**Screening crystals that contain titanium by maximum zone-centre phonon frequency without LO shift**

The search is for a crystal among 12 crystals that contain titanium whose maximum zone-centre phonon frequency without LO shift is 257.0 cm⁻¹, within 20.0 cm⁻¹. Candidates are calculated one at a time with PET-MAD-S 1.6 in UPET.

The table below lists the volume per atom of each candidate, taken from calculations made earlier.

| candidate | volume per atom (Å³) |
|---|---|
| TiSi2 (Fddd) | 13.852 |
| Ti3VB4 (Pm) | 10.225 |
| TiTaNb2Si4 (Pmm2) | 15.630 |
| TiNbGe4 (F222) | 15.939 |
| TiAlN2 (P-4m2) | 11.347 |
| Hf3Ti5Si8 (Pm) | 15.657 |
| Ti2Ni (antifluorite) | 16.277 |
| TiRe3Te4S4 (R3m) | 21.867 |
| ZrHfTi2N4 (Cm) | 10.810 |
| Ti2SiC (Pmmn) | 13.172 |
| HfTiNbN3 (I4mm) | 10.806 |
| BaTiF6 (P2/m) | 15.235 |

Since earlier results for crystals that contain titanium mostly pair a larger volume per atom with a lower maximum zone-centre phonon frequency without LO shift, the candidates are chosen accordingly.

1. The first candidate is TiSi2, whose maximum zone-centre phonon frequency without LO shift comes out as 425.5 cm⁻¹.
2. Since the value is too high, Ti2Ni is chosen next for its larger volume per atom of 16.277 Å³. It yields 246.9 cm⁻¹.

With this result the search is complete after two runs, and this crystal is the one sought.